We have 10 crystals of space group I4/mmm that contain aluminium and want one whose maximum zone-centre phonon frequency without LO shift is 287.8 cm⁻¹, give or take 20.0 cm⁻¹. The maximum zone-centre phonon frequency without LO shift is calculated with PBE in VASP 6.6.1, one candidate at a time. Earlier calculations already give the mean nearest-neighbour distance of each candidate, listed below.

```
candidate	mean nearest-neighbour distance (Å)
Al2SeO2	2.14
Sc2AlN3	2.10
Al3Mo2	2.65
TiAl2	2.81
Al2Mo	2.69
Sc3Al2N5	2.12
Sc4AlN5	2.15
TaAl3	2.73
CaAl2	2.94
Al3Mo	2.69
```

Previous calculations on crystals of space group I4/mmm that contain aluminium show a pattern: where the mean nearest-neighbour distance is larger, the maximum zone-centre phonon frequency without LO shift is mostly lower. This steers our choice.

First up is Al2SeO2, with a maximum zone-centre phonon frequency without LO shift of 702.0 cm⁻¹. Too high. Going to a larger mean nearest-neighbour distance, we tried TiAl2 (2.81 Å) and got 279.4 cm⁻¹. That matches the target of 287.8 cm⁻¹, so this crystal is our answer and the search is done.